## CdSe (zinc blende): matching a target in-plane stress by adjusting the biaxial strain in the (001) plane

Using Quantum ESPRESSO with PBEsol, we search for the biaxial strain in the (001) plane at which CdSe (zinc blende) has an in-plane stress of 0.39 GPa, to within 0.07 GPa. Runs can be done at -1.6, -0.8, +0.8 and +1.6 %, but not at any setting in between or beyond.

The first run, at +1.6 %, gives 0.69 GPa. The value we have is too high, and we know that more stretching needs more tensile stress. That points us to -0.8 %. This run gives -0.32 GPa. From a straight line through the two latest results, the target should be reached at about +0.89 %. Running at +0.8 %, the nearest option, gives 0.36 GPa. That is close enough to the target of 0.39 GPa, so the search ends after three runs.